**Which of the crystals that contain selenium has the wanted volume per atom**

We search 10 crystals that contain selenium for a volume per atom of 24.14 Å³, with a tolerance of 0.20 Å³. Candidates are calculated one by one using PBE+D3(BJ) in Quantum ESPRESSO 7.5.

The following table gives the known mean atomic mass for each candidate.

| candidate | structure | mean atomic mass (u) |
|---|---|---|
| Bi2Sb2TeSe4S | Cm | 113.70 |
| Bi2Sb2Se3S3 | R3m | 99.46 |
| Ga2TeSe2 | R3m | 85.00 |
| Sb4Te5Se | Cm | 120.40 |
| Zn6SeS5 | P3m1 | 52.63 |
| Al4TeSeS2 | R3m | 47.33 |
| Sb3AsTe4Se2 | R3m | 110.85 |
| Ga4TeSe2S | R3m | 74.56 |
| Ga4TeSeS2 | R3m | 68.70 |
| In4TeSeS2 | R3m | 91.25 |

Among crystals that contain selenium, a higher mean atomic mass has mostly gone with a larger volume per atom in earlier results. The search uses this to choose candidates.

We start with Ga4TeSe2S and obtain a volume per atom of 24.90 Å³. This is too high, so the next candidate has a lower mean atomic mass: Ga4TeSeS2, with 68.70 u. It gives 24.05 Å³. This is the crystal the search was looking for.